Task: find the thickness of a film with (001) faces at which CaSO4 (Cmcm) has a band gap of 5.798 eV, give or take 0.003 eV. Each run uses LDA in SIESTA 5.4.2. We can only run the calculations at 3.5, 7, 10.5 and 14 Å.

Run one, at 7 Å, returns 5.792 eV. The result lies below the target, and one run gives no direction. So we also run at 3.5 Å, which gives 5.180 eV.

That took us further from the target. A run on the other side, at 10.5 Å, gives 5.799 eV. That lies within the tolerance. The search is complete after three runs.